The task is to find the pressure at which Co2Ge (P6_3/mmc) has a volume per atom of 11.15 Å³, within 0.02 Å³. Each trial is a PET-MAD-S 1.6 calculation in UPET 0.3.1. The calculations can be carried out only at the following settings: 0, 2, 4, 6 and 8 GPa.

The opening run is made at 2 GPa, and it returns 11.03 Å³.

It is known that pressure lowers the volume per atom. With the present result too low, that points us towards 0 GPa, and the calculation there gives 11.14 Å³. This lies within the tolerance, so we are finished after two runs.